So, for Ag2PbO2 (C2/c): which biaxial strain in the (001) plane brings its band gap to 1.501 eV, to within 0.006 eV? We'll work it out with r2SCAN, using VASP 6.6.1. Keep in mind that the choices are -4.5, -3, -1.5 and 0 %. We can't do a run at any other setting.

At 0 %, the result is 1.546 eV. Here the first run already used the outermost setting and landed too high. With only one side left to try, we take −1.5 %, and the result is 1.499 eV. That's within the tolerance of the target, so we can stop here. Between the runs, exactly 1.501 eV would fall at approximately −1.44 %, by interpolation.